## How the strain normal to the plane of NbW2MoS8 (Pmm2) responds to biaxial strain in the (010) plane

The aim is to find the biaxial strain in the (010) plane at which the strain normal to the plane of NbW2MoS8 (Pmm2) reaches -0.633 %, within 0.060 %. Calculations with GFN1-xTB in tblite answer this. Calculations could be carried out at -2, -1, +1 and +2 % and at no other settings.

A first calculation at -2 % returns 0.593 %. The value obtained so far is too high. Since a crystal that is stretched in a plane usually gets thinner across it, the search moves to -1 %. This run gives 0.300 %. By a linear estimate, the target lies at roughly +2.2 %. The run is made at +2 %, the nearest available setting. It returns -0.618 %. The result is within the tolerance. No further runs are needed.